**AlB2PN2 (I-4m2): choosing the strain along [100] under uniaxial stress to reach a target maximum zone-centre phonon frequency without LO shift**

The question here is at which strain along [100] under uniaxial stress the maximum zone-centre phonon frequency without LO shift of AlB2PN2 (I-4m2) reaches 953.5 cm⁻¹, within 1.0 cm⁻¹. We answer it with PBEsol calculations in Quantum ESPRESSO. We can run the calculation at -3.6, -2.4, -1.2 and 0 %, and at no other setting.

The first run, at -1.2 %, gives 945.0 cm⁻¹. Too low so far. We need a second point to see the trend, and a run at -3.6 % gives 962.0 cm⁻¹. Drawing a straight line through the last two results, we expect the target at about -2.4 %. The nearest setting we can use is -2.4 %, and it gives 953.5 cm⁻¹. Since this is within the tolerance, we stop here.